For ZnHgSeS (R3m), the task is to tune the strain along [0001] under uniaxial stress until the volume per atom is 23.661 Å³, within 0.020 Å³. Each setting is calculated with Stillinger-Weber in LAMMPS. Only the settings -3.6, -2.4, -1.2 and 0 % are available for runs.

The first run, at 0 %, gives 23.767 Å³. Our current value was too high. Physics helps here: stretching a crystal usually gives it more volume. That fixes the side of the next setting, -1.2 %, and the run there gave 23.665 Å³. That meets the target of 23.661 Å³ within the tolerance, which ends the search after two runs.